**Tuning the minimum direct gap of LiSiBO4 (I-4) through the pressure**

The aim of this part of the work was to locate the pressure for which the minimum direct gap of LiSiBO4 (I-4) equals 7.388 eV within a tolerance of 0.040 eV. The calculations were carried out with PBEsol+D3(BJ) in GPAW. The geometries underlying these results were relaxed with PBEsol in a preceding step. Since runs are possible only at 0, 5, 10 and 15 GPa, the answer is restricted to these values.

Starting at 10 GPa, we obtain 7.596 eV. With the value above the target and only one run available, we probed the dependence with a calculation at 0 GPa, which gives 7.008 eV. From a linear estimate through the previous two runs, the target should lie at about 6.5 GPa. The closest setting that can be used is 5 GPa, and it gives 7.373 eV. The result is thus within the tolerance, and the search concluded after three runs in total.